In this example we wanted to know at which share of Ga replaced by Al the band gap of GaIn3Se4 (P3m1) reached 0.495 eV, within 0.020 eV. We answered this with rev-vdW-DF2 calculations in VASP. All structures had been relaxed with PBE+D3(BJ) before we ran the calculations described here. We restricted ourselves to 0, 33.3, 66.7 and 100 %, because no calculations could be carried out at any other setting.

As a starting point we chose 33.3 %. The result was 0.364 eV.
The result was too low. With only one point we could not know which way to go, so a second run at 66.7 % followed. It gave 0.488 eV.
The value lay within the tolerance, and the search was complete after two runs.